**Tuning the maximum zone-centre phonon frequency without LO shift of SnO2 (rutile) by biaxial strain in the (110) plane**

Problem: for SnO2 (rutile), which biaxial strain in the (110) plane brings the maximum zone-centre phonon frequency without LO shift to 840.3 cm⁻¹ within 4.0 cm⁻¹? Each trial is a rigid-ion Morse calculation in LAMMPS. The search is restricted to -2.4, -1.2, 0, +1.2 and +2.4 %, since no other settings can be run.

We begin at 0 % and obtain 857.2 cm⁻¹. This is too high, and one run cannot show which way to go, so a second run is made at +2.4 %. It gives 824.4 cm⁻¹.

A straight line through the last two runs reaches the target at about +1.2 %. The nearest available setting is +1.2 %, which gives 838.4 cm⁻¹. This lies within the tolerance, so the search ends after three runs.